### Young's modulus search among crystals of space group C2/m that contain aluminium

Which of 11 crystals of space group C2/m that contain aluminium has a Young's modulus of 45.2 GPa within 8.0 GPa? Candidates calculated in turn with SevenNet-0 using SevenNet. Formation energy for each candidate, from earlier calculations:

| candidate | formation energy (eV/atom) |
|---|---|
| HfZn3Al2Ga | -0.1475 |
| Sc6AlN7 | -1.8233 |
| Zn2Al5 | 0.0076 |
| La2LuAlO6 | -3.4262 |
| Sc5AlN6 | -1.7977 |
| HfZn3AlGa2 | -0.1567 |
| Y2Sc4Al3InN10 | -1.3811 |
| YSc2Al2N5 | -1.4891 |
| Al5Cu3Au2 | -0.2829 |
| Li3Al2GaO6 | -2.5017 |
| ZrAlW2C4 | -0.1705 |

Guide for the search: in earlier results for crystals of space group C2/m that contain aluminium, Young's modulus mostly falls as formation energy rises, a higher formation energy going with a lower Young's modulus.

The first candidate, HfZn3Al2Ga, gives 79.2 GPa. Above target. The next candidate, Zn2Al5, has a higher formation energy of 0.0076 eV/atom and returns 43.3 GPa. Accepted as the crystal looked for. Total: two runs.